## Finding the biaxial strain in the (0001) plane that gives In3As2P (P3m1) a chosen density

For In3As2P (P3m1), I searched for the biaxial strain in the (0001) plane that gives a density of 5.196 g/cm³ within 0.010 g/cm³, using calculations with GFN1-xTB in tblite. Runs were possible only at -1.5, 0, +1.5 and +3 %, so I had to choose from these values.

My first run, at 0 %, gave 5.284 g/cm³. The value so far was too high. Since stretching a crystal usually lowers its density, I moved to +3 %, which gave 5.118 g/cm³. I drew a straight line through my last two results, which crosses the target near +1.6 %. The nearest setting available was +1.5 %, giving 5.200 g/cm³. The result is within the tolerance, which ended the search after three runs.

Here are all the runs described above, in the order in which I carried them out.

| strain (%) | density (g/cm³) |
|---|---|
| 0 | 5.284 |
| 3 | 5.118 |
| 1.5 | 5.200 |